### Finding the biaxial strain in the (100) plane that gives Al2Ru (Fddd) a chosen density

For Al2Ru (Fddd), the density depends on the biaxial strain in the (100) plane. The search seeks a density of 6.394 g/cm³, within 0.010 g/cm³. The calculations use the unnamed code with HSE06. Calculations are available only at -1, -0.5, 0, +0.5 and +1 %.

At 0 %, the first result is 6.298 g/cm³. The last result was too low. In general, stretching a crystal usually lowers its density. This led to -0.5 % as the next setting, with a result of 6.346 g/cm³. A linear estimate from the last two runs puts the target near -1.00 %. The closest setting is -1 %, which gives 6.394 g/cm³. The result lies within the tolerance. No further runs were needed.